The search seeks, among 15 films that contain cadmium, one with an ionisation energy of 6.089 eV to within 0.040 eV, calculating each candidate in turn with PBEsol in the unnamed plane-wave code. From earlier calculations, the candidates have the following band gaps.

| candidate | crystal structure | film | band gap (eV) |
|---|---|---|---|
| ZnCd4Te4Se(100) | I-4m2 | 9.0 Å | 1.3 |
| Mg2Zn2CdS5(11-20) | R3m | 7.9 Å | 2.5 |
| Cd2SiSnP4(100) | I-4 | 14.4 Å | 0.9 |
| MgZnCd2S4(11-20) | P3m1 | 6.0 Å | 2.4 |
| Mg2CdSe3(010) | Cc | 19.0 Å | 2.0 |
| CdHgS2(100) | Pna2_1 | 14.3 Å | 0.8 |
| Zn2CdHg3Se3S3(10-10) | P31m | 6.2 Å | 1.7 |
| Cd4As2S(11-20) | P3m1 | 8.9 Å | 0.9 |
| MgCdSeS(11-20) | P3m1 | 12.5 Å | 2.1 |
| MgCd3Te4(11-20) | R3m | 4.6 Å | 2.2 |
| ZnCd2Hg3Te3S3(010) | Cm | 13.0 Å | 0.5 |
| Mg2Cd3Te3Se2(010) | Cm | 8.9 Å | 1.8 |
| Cd4HgTe5(100) | I-4 | 10.3 Å | 1.0 |
| InCdAgSe3(010) | Cm | 8.5 Å | 1.1 |
| CdBiBrO2(010) | P2_1/m | 6.3 Å | 2.9 |

Among films that contain cadmium, a larger band gap has mostly gone with a higher ionisation energy in earlier results. The choice of candidates follows this rule.

1. The first candidate, Cd4As2S(11-20), gives an ionisation energy of 5.137 eV.
2. Too low, so the search turns to a larger band gap, choosing MgZnCd2S4(11-20) (2.4 eV), which gives 6.091 eV.

This crystal is therefore the one sought, and the search ends.